Which of the crystals that contain tellurium reaches a wanted effective electron mass

Which of 11 crystals that contain tellurium has an effective electron mass of 0.934 mₑ, within 0.020 mₑ? I calculate the effective electron mass with r2SCAN in the unnamed code, one candidate at a time.

The minimum direct gap of each candidate is known from earlier calculations and is listed below.

| candidate | minimum direct gap (eV) |
|---|---|
| CdCuAgSiTe4 (I-4) | 0.6 |
| Mg2Zn4Te3S3 (Cm) | 1.2 |
| CdPbTeSe (R3m) | 1.2 |
| Zn4Cd2Te3S3 (Cm) | 1.0 |
| Mg5TeSe3S (Imm2) | 2.6 |
| Te6Br2O11 (Cmcm) | 3.0 |
| ZnCd4Te4Se (R3m) | 0.9 |
| Zn5Cd2Te6S (R3m) | 0.7 |
| MgZn4Te5 (I-4m2) | 1.9 |
| MgCd5Te4Se2 (P3m1) | 0.9 |
| Al2TeSe4 (I4/m) | 2.1 |

For crystals that contain tellurium, a larger minimum direct gap has mostly gone with a larger effective electron mass in earlier results, and this guided my choice.

Starting with MgCd5Te4Se2, I obtain an effective electron mass of 0.123 mₑ.

Too low, so next comes Mg5TeSe3S with a larger minimum direct gap of 2.6 eV, giving 0.250 mₑ.

The result is too low. I move to a larger minimum direct gap and try Te6Br2O11 (3.0 eV), which gives 0.924 mₑ.

So this crystal is the one I was looking for, found after three runs.